The task is to find, among 13 films with (0001) faces that contain tin, one with a work function of 4.660 eV, give or take 0.030 eV. Candidates are calculated one by one with PBEsol in the unnamed code. The table that follows sets out the mean nearest-neighbour distance for each candidate, taken from earlier calculations.

| candidate | crystal structure | film | mean nearest-neighbour distance (Å) |
|---|---|---|---|
| InAuSn(0001) | R-3m | 22.9 Å | 2.8391 |
| Hf5Sn6Sb4(0001) | – | 13 Å, Sb at the surface | 2.9358 |
| Hf5In4Sn6(0001) | – | 13 Å, In at the surface | 2.9411 |
| Mn3Sn(0001) | P6_3/mmc | 6.4 Å | 2.5302 |
| Mg3Zn3Sn2(0001) | – | 10 Å, Zn at the surface | 2.8672 |
| GaFe6Sn(0001) | – | 8 Å, Ga at the surface | 2.4782 |
| Mn3Fe3Sn2(0001) | – | 8 Å, Fe at the surface | 2.4881 |
| AlCu2Sn2(0001) | – | 13 Å, Al at the surface | 2.5942 |
| Cu2Sn3(0001) | – | 13 Å, Sn at the surface | 2.6231 |
| HfSn2(0001) | P6_222 | 5.1 Å | 2.8722 |
| SnPb3(0001) | P6_3/mmc | 11.3 Å | 3.2801 |
| Mn3Ni3Sn2(0001) | – | 8 Å, Ni at the surface | 2.5172 |
| Pt2Sn3(0001) | P6_3/mmc | 19.5 Å | 2.7191 |

Among films with (0001) faces that contain tin, a larger mean nearest-neighbour distance has usually gone together with a smaller work function. That pattern steers the search.

First up is Mg3Zn3Sn2(0001): its work function comes out at 4.314 eV. To bring the value up, the next choice has a smaller mean nearest-neighbour distance: AlCu2Sn2(0001), at 2.5942 Å, giving 4.202 eV. Here the rule of thumb fails: the value for AlCu2Sn2(0001) moves away from the target, so the mean nearest-neighbour distance cannot be all that matters. The search carries on. Since the value is below the target, a crystal with a smaller mean nearest-neighbour distance comes next. GaFe6Sn(0001), whose mean nearest-neighbour distance is 2.4782 Å, yields 4.782 eV. A straight line through the last two results puts the target at a mean nearest-neighbour distance of about 2.5026 Å. The nearest of the remaining candidates is Mn3Fe3Sn2(0001), at 2.4881 Å, and it gives 4.727 eV. Too high, so we turn to a larger mean nearest-neighbour distance, choosing Mn3Sn(0001) (2.5302 Å), which gives 4.543 eV. That is too low, so the next candidate should have a smaller mean nearest-neighbour distance: Mn3Ni3Sn2(0001), with 2.5172 Å. It gives 4.676 eV. This is the crystal being sought, so the search ends here.